Our goal was a transverse strain of 0.140 %, within 0.030 %, for Ag (hcp). The question was which strain along [0001] under uniaxial stress gave this, and we found out by calculation with PBE in VASP. We restricted ourselves to -1, -0.5, +0.5 and +1 %, because no calculations could be carried out at any other setting.

As a starting point we chose −1 %. The result was 0.301 %. We were too high at this stage. Since a crystal that is stretched in one direction usually shrinks across it, we moved to +0.5 %, on the side that should correct this. That run gave −0.143 %.

From the last two points, a straight line gave about −0.46 % for the target. The nearest available setting was −0.5 %. It gave 0.149 %. That was close enough, and the search ended here.